Search over shear strain between [11-20] and [1-100] for the target mean nearest-neighbour distance of RbLuSe2 (R-3m)

For RbLuSe2 (R-3m), we vary the shear strain between [11-20] and [1-100] and calculate the mean nearest-neighbour distance with PW91 in GPAW until it meets 2.9803 Å, within 0.0020 Å. The search is limited to the settings 0, +2.25, +4.5 and +6.75 %.

Starting at 0 %, the calculation gives 2.9973 Å. Because the first run already sits at an extreme setting and its value is too high, the search can only move in one direction. The next run takes +4.5 % and yields 2.9645 Å.

A straight line through the last two runs reaches the target at about +2.3 %. The nearest available setting is +2.25 %, which gives 2.9807 Å. This lies within the tolerance of the target, so the search ends here.